Search among crystals of space group Pm-3m for a crystal with a given bulk modulus

Calculations with PET-OMat-S in UPET were run on one candidate at a time to find which of 12 crystals of space group Pm-3m had a bulk modulus of 178 GPa, within 8 GPa. Earlier calculations had already given mean nearest-neighbour distance for every candidate. These values are listed below.

```
candidate  mean nearest-neighbour distance (Å)
K3SF                                     2.759
Ni2CuSn                                  2.536
ZrHf3N4                                  2.275
Zr4CN3                                   2.312
Hf3NbC4                                  2.303
TaNb3B4                                  2.309
Al8Pt7Ru                                 2.656
ScMn3S4                                  2.577
GaFe3N                                   2.012
La4Bi3Sb                                 3.317
Co3NiH4                                  1.853
CdCu3O4                                  2.211
```

In earlier results for crystals of space group Pm-3m, a lower bulk modulus was mostly found where the mean nearest-neighbour distance was larger. This trend guided the search.

The search began with Zr4CN3, whose bulk modulus came out as 236 GPa.

Since the last result exceeded the target, ScMn3S4 was tried next, as its mean nearest-neighbour distance of 2.577 Å was larger. It gave 72 GPa.

The result was below the target, so the next candidate had a smaller mean nearest-neighbour distance. This was Ni2CuSn (2.536 Å), which gave 142 GPa.

Outcome of the search: no match. Following the results and the rule used to choose candidates, the mean nearest-neighbour distance of the wanted crystal was expected to lie between 2.312 Å and 2.536 Å. No untried candidate was in that window. The closest value, 142 GPa, came from Ni2CuSn.